The band gap of 9 crystals of two elements is calculated one by one with mBJ+SOC (VASP 6.6.1) until one reaches 0.819 eV within 0.200 eV. Before the runs, all structures had been relaxed with r2SCAN. Listed below: candidates and mean atomic mass (known beforehand).

```
candidate           mean atomic mass (u)
SiSn (zinc blende)                  73.4
Si3Sn (P3m1)                        50.7
SiGe (zinc blende)                  50.4
BaO (rock salt)                     76.7
PbSe (rock salt)                   143.1
GeO2 (P6_222)                       34.9
BeO (rock salt)                     12.5
Si4Sn (I-4m2)                       46.2
SnO2 (P6_222)                       50.2
```

Previous results for crystals of two elements: higher mean atomic mass, mostly smaller band gap. Used to order the candidates.

Start with Si3Sn: 0.430 eV.

To bring the result up, Si4Sn is calculated next, with a lower mean atomic mass of 46.2 u. It gives 0.745 eV.

Accepted as the crystal looked for. Total: two runs.